Goal: the biaxial strain in the (001) plane at which La2Sc2SiSn (I4mm) has a mean nearest-neighbour distance of 3.019 Å, within 0.001 Å. Calculations with PBEsol in VASP. The settings are limited to -0.5, 0, +0.5 and +1 %.

At 0 % the result is 3.012 Å.
The result so far is too low, and stretching a crystal usually moves its atoms apart. +0.5 % is therefore next and gives 3.017 Å.
Still short of the target. Continuing to +1 % gives 3.023 Å.
The search ends with no setting in tolerance. The results for the neighbouring settings +0.5 % and +1 % bracket the target of 3.019 Å. +0.5 % comes closest, at 3.017 Å. Interpolating linearly between them gives about +0.67 %.